We seek the biaxial strain in the (001) plane at which the maximum zone-centre phonon frequency without LO shift of SnO2 (rutile) comes to 721.14 cm⁻¹, within 3.00 cm⁻¹. Each run is a calculation with PBE in VASP 6.6.1. The settings open to calculation are -2, -1, 0, +1 and +2 %.

At 0 %, the calculation yields 706.65 cm⁻¹.

The value falls short of the target. To learn the direction, we try +1 %, which gives 690.14 cm⁻¹.

A straight line through the last two runs reaches the target at about -0.9 %. The nearest available setting is -1 %, and it gives 723.18 cm⁻¹.

The tolerance is satisfied. The search therefore ends.